At which biaxial strain in the (0001) plane does the mean nearest-neighbour distance of NiAs2O6 (P-31m) reach 1.9022 Å, within 0.0010 Å? Calculations with PBE in VASP 6.6.1 answer this. The available settings are limited to -1, 0, +1 and +2 %.

A first calculation at 0 % yields 1.8931 Å. It is known that stretching a crystal usually moves its atoms apart. The value so far being too low, +1 % was chosen next and gave 1.9022 Å. The value is close enough to the target, so no further run is needed. The search took two runs.